## Search for the strain along [1-100] under uniaxial stress that gives MgZn3O4 (R3m) a target volume per atom

For MgZn3O4 (R3m), the strain along [1-100] under uniaxial stress is varied until the volume per atom equals 12.39 Å³ within 0.01 Å³. All runs use PET-OMat-S in UPET. The available settings are limited to 0, +1, +2 and +3 %.

At +3 %, the first result is 12.47 Å³.

The value so far is too high. Since stretching a crystal usually gives it more volume, +2 % was run next. It gave 12.43 Å³.

The last two runs, joined by a straight line, point to about +1.0 %. At +1 %, the nearest available, 12.39 Å³ is obtained.

This is within the tolerance of the target, and the search ends.